# Setting the minimum direct gap of GeSe (single layer) by adjusting the biaxial strain in its plane

This page records a search for the biaxial strain in its plane at which the minimum direct gap of GeSe (single layer) comes to 0.89 eV, with a tolerance of 0.01 eV. All runs use LDA in FLEUR. Any answer must be taken from the settings that can actually be run, which are 0, +0.5, +1 and +1.5 %.

At 0 %, the first value obtained is 0.85 eV.
With the first run at the end of the available range and its result too low, the search can only move one way. Next is +0.5 %, which gives 0.89 eV.
That is close enough to the target of 0.89 eV, and the search stops after two runs.